Which of 10 crystals that contain zinc has a net spin moment per atom of 1.4 μB, within 0.1 μB? To find out, I calculated the net spin moment per atom with PBE in the unnamed plane-wave code for one candidate after another. For reference, this table shows the mean nearest-neighbour distance of each candidate from earlier calculations.

| candidate | mean nearest-neighbour distance (Å) |
|---|---|
| ZnFeNiO4 (Imma) | 1.9236 |
| MgZn4CuO6 (P3m1) | 1.9868 |
| Nd2ZnO4 (I4/mmm) | 2.0948 |
| ZnCuF4 (I4/mcm) | 1.9745 |
| ZnCuO2 (P-4m2) | 1.9847 |
| Ce2ZrZnO6 (Fm-3m) | 2.1903 |
| Zn5CoO6 (Cm) | 1.9932 |
| Zn4CdCuO6 (Cm) | 2.0034 |
| ZnCr2S4 (spinel) | 2.3701 |
| Pr3ZnC (Pm-3m) | 2.6970 |

The choice of candidates follows earlier results for crystals that contain zinc: there, those whose mean nearest-neighbour distance is larger mostly have a net spin moment per atom that is larger as well.

I started with ZnCuF4, whose net spin moment per atom came out as 0.2 μB. The value lies below the target, so I went on to Pr3ZnC, whose mean nearest-neighbour distance is larger (2.6970 Å). It gave 1.4 μB. With this result within the tolerance, the search is over after two runs, and this is the crystal I was after.